Which of 13 crystals of three elements has a band gap of 3.893 eV within 0.100 eV? To answer this, candidates were calculated one after another using PBEsol as implemented in ABINIT.

Earlier calculations provide the formation energy for every candidate. These values are collected in the following table.

```
candidate,structure,formation energy (eV/atom)
Sc5AlN6,Cm,-1.835
Al2CuAg,R3m,-0.039
Si3SnO8,Pmmm,-2.354
NbSiC2,P3m1,0.087
GeSnTe2,Cm,-0.187
HfTi2O6,C2,-3.104
TlSnF3,cubic perovskite,-1.944
TiPtGe,half-Heusler,-0.906
Mg2Zn3O5,Imm2,-1.937
ZrTiN2,P4/mmm,-1.889
Ti3AlN,Pm-3m,-1.063
Ti3Ga4Mo3,Amm2,-0.328
LuZr2B6,R-3m,-0.990
```

Among crystals of three elements, a higher formation energy has in earlier results mostly gone with a smaller band gap. The selection of candidates was guided accordingly.

The first calculation, for NbSiC2, yields a band gap of 0.000 eV.

The value lies below the target. The next candidate, HfTi2O6, has a lower formation energy of −3.104 eV/atom and yields 3.867 eV.

This crystal meets the requirement, and no further candidates were examined.